Here 10 crystals that contain selenium are screened for a band gap of 1.0 eV, within 0.1 eV. The band gap of each candidate is computed separately with PBE+D3 in ABINIT. The geometries used here come from an earlier relaxation with PBE+D3(BJ). For all candidates, the mean atomic mass is known in advance. It is listed in the following table.

```
candidate   structure  mean atomic mass (u)
Ga4TeSe2S        P3m1                    75
Ga2TeSe           R3m                    87
SnSeS            P3m1                    77
As2Te2Se         R-3m                    97
As2Te2Se         C2/m                    97
Ga3InSe2S2       P3m1                    68
GaInSeS         P-3m1                    74
In4TeSe2S        P3m1                    97
Al2TeSe           R3m                    65
Sb4Te2Se3S         Pm                   101
```

The choice of candidates rests on earlier results for crystals that contain selenium. In these, the band gap is mostly smaller where the mean atomic mass is higher.

Ga2TeSe is calculated first. The result is 0.3 eV. A result that is too low calls for a lower mean atomic mass. The candidate Al2TeSe has 65 u. It yields 1.0 eV. The target was 1.0 eV, and this result lies within the tolerance. This crystal is therefore the one that was sought.